Goal: a band gap of 1.35 eV for HfSeS (P3m1), within 0.02 eV, by tuning the biaxial strain in the (0001) plane. Calculations: G0W0@PBE in ABINIT 10.8.3. The structures are not relaxed at this level. I took them from a PBE+D3(BJ) relaxation done beforehand. Runs are possible at -1, -0.5, 0, +0.5 and +1 % and at no other setting.

At 0 % the result is 1.27 eV. That is too low, and one run does not tell me which way to go, so I made a second run at +1 %. It gives 1.45 eV.

The linear estimate from the last two runs is about +0.44 %. I used +0.5 %, the closest setting, and got 1.36 eV. That meets the target: +0.5 % gives 1.36 eV, after three runs in total.